At which strain along [0001] under uniaxial stress does the density of KNbO3 (R3m) reach 4.40 g/cm³, within 0.01 g/cm³? I answer this question with PBE calculations in VASP. The settings at which I am able to carry out runs are -2, -1, 0, +1 and +2 %.

A run at 0 % comes first, and it yields 4.46 g/cm³.
My result is too high at this point. Since stretching a crystal usually lowers its density, the next setting should be +1 %. It gives 4.43 g/cm³.
A straight line through the last two runs reaches the target at about +2.0 %. The nearest setting available is +2 %, which gives 4.40 g/cm³.
The result is close enough to the target, so I end the search after three runs.